### A crystal with a chosen volume per atom from among crystals of space group P-4m2

The task is to find one of 12 crystals of space group P-4m2 whose volume per atom is 10.4 Å³, within 0.5 Å³. The volume per atom is obtained from calculations with r2SCAN in VASP, made for a single candidate at a time.

Each candidate's mean atomic mass is known beforehand, as the following table shows.

```
candidate  mean atomic mass (u)
ZrTiO4                     33.8
Nb6InSn                    98.9
ZrSnO4                     45.7
Pt2NCl                    109.9
GaInN2                     53.1
Al5GaAs6                   54.5
Zr3HfO8                    48.3
Li3MgIn4                   63.1
GeSn2C                     80.5
HfVMo2O8                   45.8
ZrGeO4                     38.0
ZrSnS4                     56.4
```

Earlier results for crystals of space group P-4m2 show that those with a higher mean atomic mass mostly have a larger volume per atom as well, and this guides the choice among the candidates.

Taking Li3MgIn4 as the first candidate, we obtain a volume per atom of 21.1 Å³. Since the result exceeds the target, we turn to a lower mean atomic mass and take ZrTiO4, with 33.8 u, which gives 10.6 Å³. The value lies within the tolerance, so this is the crystal the search was meant to find.